## Searching among crystals that contain tin for a set value of minimum direct gap

We look for a crystal among 12 crystals that contain tin whose minimum direct gap is 4.1 eV, to within 0.1 eV. Each candidate is calculated in turn, using r2SCAN+rVV10 in the unnamed plane-wave code.

The table below gives the formation energy of each candidate, taken from earlier calculations.

| candidate | structure | formation energy (eV/atom) |
|---|---|---|
| Ti3SnPb2O9 | P-3m1 | -2.534 |
| MgSnS2 | P4/nmm | -0.874 |
| HfGeSn2O8 | Pmm2 | -2.179 |
| BaSrZrSnO6 | F-43m | -3.113 |
| Lu2Sn2O7 | Fd-3m | -2.875 |
| Si3SnO8 | P3m1 | -2.525 |
| Ge2Sn2Se3S | Pm | -0.362 |
| Sn3N4 | P6_3/m | 0.146 |
| HfAl2SnO6 | P4/mmm | -2.734 |
| SnPbBr4 | P4/nmm | -0.997 |
| SnSb2O6 | R3 | -1.374 |
| CaSnO3 | R-3 | -2.555 |

Among crystals that contain tin, a higher formation energy mostly goes with a smaller minimum direct gap. The search uses this rule to choose the next candidate.

1. The calculation for SnSb2O6 comes first. It yields 2.5 eV.
2. The result falls short of the target. So we choose CaSnO3, whose formation energy is lower at -2.555 eV/atom. Its result is 4.1 eV.

The tolerance is met by this crystal. The search took two runs in total.